The question was which of 10 crystals of space group Cm had an effective hole mass of 0.689 mₑ, within 0.030 mₑ. I calculated the effective hole mass for one candidate at a time with LDA in VASP 6.6.1. All structures had been relaxed with r2SCAN first, and the calculations here were done on those.

I started from the band gap values that earlier calculations had produced for the candidates:

| candidate | band gap (eV) |
|---|---|
| Al5GaAs2P4 | 1.43 |
| NaLiY2Te4 | 0.74 |
| BaSrAs2O6 | 1.27 |
| NaLiY2S4 | 1.58 |
| Si7SnC8 | 1.59 |
| NaLiY2Se4 | 1.25 |
| La4C4S3O | 1.85 |
| K2Na2H4SeS3 | 2.56 |
| Cd6SeS5 | 0.74 |
| Zn3HgSe2S2 | 0.30 |

In earlier results for crystals of space group Cm, the effective hole mass was mostly larger when the band gap was larger, which I used to pick the next candidate.

1. The first candidate was K2Na2H4SeS3, and its effective hole mass came out as 0.809 mₑ.
2. Too high, so I moved to a smaller band gap and tried Si7SnC8, whose band gap is 1.59 eV. The result was 0.697 mₑ.

That was within the tolerance of the target, so this crystal was the one I was looking for.